### Screening point defects in crystals that contain selenium for a wanted value of the change in volume per atom

This experiment searches 9 point defects in crystals that contain selenium for a change in volume per atom of 1.03 %, allowing 0.20 % either way. Each candidate is calculated separately with rev-vdW-DF2, using Quantum ESPRESSO. The table below summarises the distance to the site's neighbours for each candidate, taken from earlier calculations.

| candidate | crystal structure | defect | mean distance to neighbours (Å) |
|---|---|---|---|
| Mo4Te3Se4S | P3m1 | Ta-doped, cell of 36 atoms | 2.6726 |
| Se5S | P1 | 10% Sb | 2.7039 |
| WMo2Se2S4 | P3m1 | As-doped, cell of 36 atoms | 2.5494 |
| PbSe | rock salt | 12.5% I | 3.2600 |
| TaWSe4 | P-6m2 | 2.78% As, +0.5% biaxial strain in the (0001) plane | 2.5606 |
| Ge4Se3S | Pm | 12.5% Sb | 2.8107 |
| TiPtSe2S2 | P-3m1 | Sc-doped, cell of 24 atoms | 2.5690 |
| Sn2Se3S | P2_1/m | 25% In | 2.7369 |
| HfPtSe4 | P-3m1 | 25% Sb | 2.6573 |

Among point defects in crystals that contain selenium, a larger distance to the site's neighbours has mostly gone together with a larger change in volume per atom in earlier results. The search uses this as a guide.

1. Starting with HfPtSe4 with 25% Sb, the calculated change in volume per atom is 3.29 %.
2. The result lies above the target, which points to a smaller distance to the site's neighbours. The next candidate is As-doped WMo2Se2S4, with 2.5494 Å, and it gives −1.01 %.
3. Assuming a linear relation through the last two results, the target corresponds to a distance to the site's neighbours of about 2.6006 Å. The remaining candidate closest to this is Sc-doped TiPtSe2S2, with a distance to the site's neighbours of 2.5690 Å, and it yields −0.11 %.

The search is concluded at this step. Given the rule that guided it and the values obtained, the distance to the site's neighbours sought lies between 2.5690 Å and 2.6573 Å. Among the candidates that have not been tried, there is none in this range. For comparison, the closest result was that of Sc-doped TiPtSe2S2, at −0.11 %, after three runs in total.